# Finding the right biaxial strain in the (11-20) plane for a chosen maximum zone-centre phonon frequency without LO shift in Zn2TeSe (P3m1)

The goal is a maximum zone-centre phonon frequency without LO shift of 192.77 cm⁻¹ for Zn2TeSe (P3m1), give or take 0.70 cm⁻¹. The question is what biaxial strain in the (11-20) plane gets there. We use PBE calculations in VASP 6.6.1 to find out. Runs were possible at a fixed set of settings only. These were -0.75, 0, +0.75 and +1.5 %.

At 0 %, the calculation gives 197.31 cm⁻¹. The result is above the target. We need a second point to learn the direction. At +1.5 %, we get 188.49 cm⁻¹. A linear estimate from the last two results points to about +0.77 %. We run the closest setting, +0.75 %, and get 192.82 cm⁻¹. That meets the target of 192.77 cm⁻¹. The answer is +0.75 %, with 192.82 cm⁻¹, found after three runs.